Search among 12 crystals that contain arsenic for one with a minimum direct gap of 1.7 eV, with a tolerance of 0.1 eV. The minimum direct gap of each candidate is calculated in turn, with mBJ in VASP 6.6.1. Relaxation of the structures was done separately, with r2SCAN, ahead of these runs.

The mean atomic mass of each candidate is already known and is listed below.

| candidate | structure | mean atomic mass (u) |
|---|---|---|
| Si3As3N | P6_3/m | 46.1 |
| CdGeAs2 | I-42d | 83.7 |
| Al8Sb6AsP | Amm2 | 65.8 |
| In4SbAsP2 | Pm | 89.7 |
| LaAl2AsO6 | R32 | 36.4 |
| Al3AsP2 | P-4m2 | 36.3 |
| AgHgAsS3 | Cc | 79.9 |
| Al2SbAs | P-4m2 | 62.7 |
| AlAs | Pa-3 | 51.0 |
| ZnSnAs2 | I-42d | 83.5 |
| Al2In4SbAs5 | Cm | 84.1 |
| Al4Ga2As3P3 | Pm | 47.1 |

Guiding the choice: in earlier results for crystals that contain arsenic, those with a higher mean atomic mass mostly had a smaller minimum direct gap. Starting with Al8Sb6AsP, the result is 1.4 eV. The result lies below the target, so the search moves to a lower mean atomic mass. Al2SbAs, at 62.7 u, gives 1.4 eV. Too low. Next is AlAs, which has a lower mean atomic mass (51.0 u), giving 1.0 eV. Moving on, since the result for AlAs went away from the target and does not fit the tendency. The mean atomic mass does not settle everything. With the value too low, Al3AsP2 comes next for its lower mean atomic mass of 36.3 u, and it gives 2.3 eV. The linear estimate from the last two results is a mean atomic mass of about 43.1 u. Of the crystals left, Si3As3N, at 46.1 u, is nearest, and it gives 1.6 eV. That matches the target within tolerance, and the search ends with this crystal.